MgTi2CoO6 (R3): finding the strain along [1-100] under uniaxial stress for a given volume per atom

Task: determine the strain along [1-100] under uniaxial stress for which the volume per atom of MgTi2CoO6 (R3) equals 10.65 Å³ to within 0.01 Å³, using PET-OMat-S calculations in UPET. Restrict the search to 0, +1.2, +2.4 and +3.6 %, since these are the only settings at which runs can be carried out.

Starting at 0 %, the calculation gives 10.56 Å³. So far the result is too low, and stretching a crystal usually gives it more volume. This points to +1.2 %, where we obtain 10.60 Å³. Linearly, the target would lie at about +2.7 %. The closest setting available is +2.4 %. It gives 10.65 Å³. The result agrees with the target of 10.65 Å³ within the tolerance, so no further runs are needed.

The runs described above are collected in the following table, in the order they were performed.

```
strain (%)  volume per atom (Å³)
0                          10.56
1.2                        10.60
2.4                        10.65
```